Our question concerns InCuO2 (R-3m): which biaxial strain in the (0001) plane yields a density of 6.18 g/cm³ within 0.02 g/cm³? We proceed by running PBE calculations in Quantum ESPRESSO 7.5. Calculations are available only at -2, -1, 0, +1 and +2 %, so the answer has to be one of these settings.

We begin at −1 % and obtain 6.27 g/cm³. 0 % is the next choice: the value is too high, and stretching a crystal usually lowers its density. It yields 6.18 g/cm³. This is within the tolerance, so the search ends here.